Thickness of a film with (010) faces needed for a given density of states near the Fermi level in CoNiCu (Imm2)

The question here is at which thickness of a film with (010) faces the density of states near the Fermi level of CoNiCu (Imm2) reaches 1.262 states/eV per atom, within 0.005 states/eV per atom. It is answered with PBEsol calculations in GPAW. For this question the available runs cover 3.5, 5.3, 7 and 8.8 Å only.

The first run, at 3.5 Å, gives 1.272 states/eV per atom. Too high at the extreme setting, so the next run moves inward. At 5.3 Å the result is 1.259 states/eV per atom. The result lies within the allowed deviation from the target, so the search ends after two runs.